**Finding the biaxial strain in its plane that gives AlB3P2N2 (single layer) a chosen film height**

We want to find the biaxial strain in its plane at which AlB3P2N2 (single layer) has a film height of 3.40 Å, give or take 0.02 Å. To do so, we run calculations with GFN1-xTB in tblite. It helps to keep in mind that the calculations cover just -3, -1.5, 0, +1.5 and +3 %, and nothing beyond these settings.

The first run, at −3 %, gives 3.69 Å. The first run already used a setting at one end of the available range, and its result came out too high. That leaves only settings on one side to try, so the next run uses 0 %. It gives 3.46 Å. Continuing in the same direction, to +3 %, gives 3.28 Å, since the previous step had not gone far enough. Following a straight line through the latest two runs leads to roughly +1.0 %. At +1.5 %, the closest setting, the value is 3.36 Å. No available setting hits the target. The neighbouring settings 0 % and +1.5 % bracket 3.40 Å, yet both results miss it by more than the tolerance allows. The nearest is +1.5 %, which gives 3.36 Å, and a linear estimate between them places the target at roughly +0.9 %.